**Adjusting strain along [0001] under uniaxial stress to reach a target volume per atom in C (P6_3/mmc)**

We want the strain along [0001] under uniaxial stress at which C (P6_3/mmc) has a volume per atom of 5.715 Å³, to within 0.007 Å³. The runs below use Tersoff in LAMMPS. For this question, the choice is limited to -0.8, 0, +0.8 and +1.6 %, since those are the only settings at which runs are possible.

Starting at 0 %, we obtain 5.667 Å³. At this point the result is too low. It is known that stretching a crystal usually gives it more volume. Following that, the next run uses +1.6 %, and the value there is 5.756 Å³. From a linear estimate through the last two points, the target should be reached at roughly +0.86 %. Running at the nearest setting, +0.8 %, gives 5.712 Å³. This falls inside the tolerance, so no further runs are needed. In total the search took three runs.